## Tuning the minimum direct gap of ZrHf2TiO8 (Pmm2) by biaxial strain in the (001) plane

This search looks for the biaxial strain in the (001) plane that gives ZrHf2TiO8 (Pmm2) a minimum direct gap of 3.55 eV, with a tolerance of 0.01 eV. All runs use PBEsol in CP2K. The available settings are limited to -2, -1, 0, +1 and +2 %.

The run at -2 % comes first and gives 3.62 eV. With the extreme setting, the first result was too high. The search therefore continued on the one remaining side with -1 %, which gave 3.59 eV.

A linear estimate points to roughly +0.3 %, so the next run is at the nearest setting, 0 %. It gives 3.55 eV. This meets the target of 3.55 eV within the tolerance, and the search stops after three runs.

Below, each run appears in the order in which it was made.

<table>
<tr><th>strain (%)</th><th>minimum direct gap (eV)</th></tr>
<tr><td>-2</td><td>3.62</td></tr>
<tr><td>-1</td><td>3.59</td></tr>
<tr><td>0</td><td>3.55</td></tr>
</table>